### Tuning the maximum zone-centre phonon frequency without LO shift of Al3AsP2 (P3m1) through the strain along [0001] under uniaxial stress

This search looks for the strain along [0001] under uniaxial stress that gives Al3AsP2 (P3m1) a maximum zone-centre phonon frequency without LO shift of 431 cm⁻¹, within 1 cm⁻¹. Each run is a calculation with PBEsol in GPAW. Runs were possible at a fixed set of values, namely -1.5, -0.75, 0, +0.75 and +1.5 %.

We start at 0 %. The result is 434 cm⁻¹. That is too high. A single run does not show which way to go, so a second run follows at -0.75 %. It gives 438 cm⁻¹. The last two runs define a straight line. It hits the target at roughly +0.56 %. At +0.75 %, the nearest setting, the value is 430 cm⁻¹. That counts as a match for 431 cm⁻¹. The search stops after three runs.